# Matching a required maximum zone-centre phonon frequency without LO shift within crystals that contain mercury

The search covers 9 crystals that contain mercury. Maximum zone-centre phonon frequency without LO shift is calculated successively with PET-MAD-S 1.6 in UPET 0.3.1 until a value within 4 cm⁻¹ of 440 cm⁻¹ is found.

Values of the volume per atom, known from earlier calculations, are:

| candidate | structure | volume per atom (Å³) |
|---|---|---|
| HgS | wurtzite | 26.161 |
| Zn5Hg3SeS7 | P3m1 | 22.268 |
| MgCdHgS3 | P3m1 | 24.743 |
| MgCdHg2S4 | Pmm2 | 25.047 |
| Hg5Se4S | R3m | 29.056 |
| Mg2Cd2HgS5 | R3m | 24.456 |
| Cd2Hg5S7 | R3m | 25.931 |
| HgPdP4 | Pc | 18.473 |
| ZnHg4S5 | R3m | 24.738 |

Trend used for selection, valid for crystals that contain mercury: a larger volume per atom usually goes with a lower maximum zone-centre phonon frequency without LO shift, according to earlier results. Candidate 1: ZnHg4S5, result 317 cm⁻¹. Below target. A candidate with a smaller volume per atom is taken: Zn5Hg3SeS7, volume per atom = 22.268 Å³, giving 331 cm⁻¹. This is too low, so a crystal with a smaller volume per atom is next: HgPdP4, with 18.473 Å³. It gives 443 cm⁻¹. Search complete: this crystal meets 440 cm⁻¹.